### Screening crystals that contain zinc for a target formation energy

Among 11 crystals that contain zinc, one was sought whose formation energy came to -0.166 eV/atom, to within 0.040 eV/atom. The candidates were calculated one by one with PBEsol, using GPAW.

The mean atomic mass of each candidate was already known and is listed in the following table.

```
candidate     structure  mean atomic mass (u)
ZnCdHg4Te6           C2                145.48
Zn3Hg3SeS5         P3m1                 86.43
ZnSe2              Pa-3                 74.44
MgZn2Hg         Heusler                 88.91
ZnCdO2              R3m                 52.45
MgZnSeS      I2_12_12_1                 50.18
ZnAlSbTe            R3m                 85.43
Sr3ZnFe2O6       P4/mmm                 44.66
ZnHgAsBr            R3m                105.20
MnZnS2            P-3m1                 46.11
Mg2Zn3HgTe6        P3m1                100.91
```

Among crystals that contain zinc, a higher mean atomic mass had mostly gone with a higher formation energy in earlier results. The choice of candidates followed this trend.

The search began with Zn3Hg3SeS5, which gave -0.465 eV/atom. As the value was below the target, ZnHgAsBr was calculated next, having a higher mean atomic mass, 105.20 u. It gave -0.213 eV/atom. Since the result was too low, the search moved to ZnCdHg4Te6, a crystal with a higher mean atomic mass of 145.48 u. Its value was -0.177 eV/atom. This crystal was therefore the one sought, and the search ended after three runs.